The aim is to find the share of Sr replaced by Ba at which the entropy at 298 K of SrCl2 (fluorite) equals 40.64 J/(K·mol of atoms) to within 0.10 J/(K·mol of atoms). Calculations were performed with PBEsol in VASP 6.6.1. Within this data set, the setting takes the values 0, 25, 50, 75 and 100 % only.

A first run was made at 75 %. It gives 40.12 J/(K·mol of atoms). Too low. With only one run, the direction is unknown, so 25 % was tried next. The result is 38.74 J/(K·mol of atoms). A linear estimate based on the last two runs gives about 94 %. Of the available settings, 100 % is closest. It yields 40.67 J/(K·mol of atoms). This value lies within the tolerance of the target, and the search stops here.

All runs are summarized in the table below, in the sequence in which they were carried out.

```
share replaced (%)  entropy at 298 K (J/(K·mol of atoms))
75                                                  40.12
25                                                  38.74
100                                                 40.67
```